**Pressure as a handle on the lattice parameter c of TiNbGe2 (Cmmm)**

So, for TiNbGe2 (Cmmm), we're looking for the pressure where the lattice parameter c comes out at 7.583 Å, within 0.002 Å. Each run is a MACE-MPA-0 calculation in MACE 0.3.16. Before guessing, remember that the setting can only be 0, 2.5, 5, 7.5 and 10 GPa, because those are the runs we are able to do.

Our first run is at 0 GPa, and it returns 7.610 Å. We are too high at this point. The physics helps here: pressure usually shortens the lattice parameters. So we move to 5 GPa, and that gives 7.582 Å. Here the result is inside the tolerance, and the search is done after two runs.